At which biaxial strain in the (0001) plane does the volume per atom of AlGa2N3 (P3m1) reach 10.76 Å³, within 0.03 Å³? We answer this with PBEsol calculations in Quantum ESPRESSO 7.5. The choice is restricted to the settings -2, -1, 0, +1 and +2 %, since runs are possible at these values only.

The search begins at 0 %, with a result of 11.09 Å³.

It is well established that stretching a crystal usually gives it more volume. With the current value too high, the sensible next choice is −1 %, and it yields 10.92 Å³.

From a linear estimate based on the last two runs, the target lies at about −1.9 %. Running at −2 %, the nearest available setting, yields 10.75 Å³.

With the result inside the tolerance around the target of 10.76 Å³, the search is complete.